## Identification of a crystal with a specified electron affinity among films that contain phosphorus

The electron affinity of 11 films that contain phosphorus is computed candidate by candidate at the PW91 level in GPAW until a value of 4.6 eV within 0.1 eV is obtained. The crystal structures were not relaxed in these calculations but taken from a prior relaxation with PBE. The following table lists the candidates together with their band gap, taken from earlier calculations.

| candidate | crystal structure | film | band gap (eV) |
|---|---|---|---|
| Ga5AsP4(100) | Imm2 | 5.9 Å | 0.5 |
| AlIn2AsP2(11-20) | P3m1 | 6.2 Å | 0.7 |
| Cd2Si2As3P(11-20) | – | 8 Å, P at the surface | 0.4 |
| ZnSiP2(110) | I-42d | 5.7 Å | 0.3 |
| GaInAsP(010) | Pmc2_1 | 7.2 Å | 1.1 |
| In2SbP(110) | – | 8 Å, Sb at the surface | 0.6 |
| Al2GaB3P3N3(10-10) | P31m | 14.3 Å | 1.4 |
| ScPO4(110) | I4_1/amd | 9.4 Å | 4.1 |
| GaAlP2(11-20) | P3m1 | 9.7 Å | 1.7 |
| Al3Ga2As2P3(100) | Imm2 | 7.9 Å | 1.3 |
| Si15P2N18(0001) | – | 7 Å, P at the surface | 1.5 |

The choice of candidates is guided by earlier results for films that contain phosphorus, in which those with a larger band gap mostly show a smaller electron affinity.

The first candidate, GaInAsP(010), yields an electron affinity of 3.9 eV.

Since this result is too low, a crystal with a smaller band gap is selected next: ZnSiP2(110), with 0.3 eV, which gives 5.2 eV.

The target is estimated at a band gap of about 0.7 eV by a straight line through the last two points, and AlIn2AsP2(11-20), with 0.7 eV, is the closest remaining choice. It gives 4.6 eV.

With this value, the target of 4.6 eV is reached, and this crystal was taken as the answer after three runs.